At which biaxial strain in the (0001) plane does TiSn3Se5S3 (P3m1) reach a volume per atom of 23.23 Å³, within 0.02 Å³? We answer this with PBE+D3(BJ) calculations in VASP 6.6.1. Any run has to use one of -0.5, 0, +0.5 and +1 %.

We start at +0.5 % and obtain 23.51 Å³.

Next comes -0.5 %, chosen because stretching a crystal usually gives it more volume and the value so far is too high. This run gives 23.24 Å³. This lies within the tolerance of the target, so the search ends after two runs.